To identify which of 12 crystals of three elements has a volume per atom of 18.5 Å³, within 1.0 Å³, candidates are calculated singly with MACE-MPA-0 in MACE.

Known values of mean atomic mass for all candidates are given below.

| candidate | structure | mean atomic mass (u) |
|---|---|---|
| ZrNb5C6 | C2/m | 52.3 |
| MnGa2Mo | P2_1/m | 72.6 |
| Ta4Al3C6 | P6_3/mmc | 67.4 |
| HfAl8Co4 | I4/mmm | 48.5 |
| In4Bi3Sb | P-43m | 151.0 |
| BaSnTe2 | R-3m | 127.8 |
| ZrGe3O8 | I-42m | 36.4 |
| ZrCo2Sn2 | I4/mmm | 89.3 |
| GaInN2 | Pmn2_1 | 53.1 |
| TiWSi2 | P-6m2 | 72.0 |
| Co2SiGe | P2_1 | 54.6 |
| Hg2Pb3Se5 | C2/m | 141.8 |

Earlier results for crystals of three elements show that a higher mean atomic mass mostly comes with a larger volume per atom. This trend guides the choice of candidates. The calculation for HfAl8Co4, chosen first, gives a volume per atom of 13.8 Å³. The value lies below the target, so Ta4Al3C6, whose mean atomic mass is higher at 67.4 u, is calculated next. It gives 11.2 Å³. For Ta4Al3C6, the result departed from the target, in contrast to the expected trend. This shows that the mean atomic mass alone does not decide the result. The search continues. Since the value falls short of the target, a crystal with a higher mean atomic mass is chosen next. This is ZrCo2Sn2, at 89.3 u, which gives 18.2 Å³. The search ends here, since this crystal meets the target within the tolerance.